The question was which biaxial strain in the (001) plane gave Mn3GaN (Pm-3m) a density of 7.64 g/cm³, within 0.03 g/cm³. It was answered with calculations using MACE-MPA-0 in MACE. The workflow allowed runs at -3, -1.5, 0, +1.5 and +3 % and at no other settings.

At 0 %, the first run gave 7.50 g/cm³. The current value was too low, and stretching a crystal usually lowers its density. Accordingly, −1.5 % was chosen as the next setting. Its run gave 7.65 g/cm³. This was within the tolerance of the target, and the search ended after two runs. Interpolated between the runs, the setting for exactly 7.64 g/cm³ was about −1.40 %.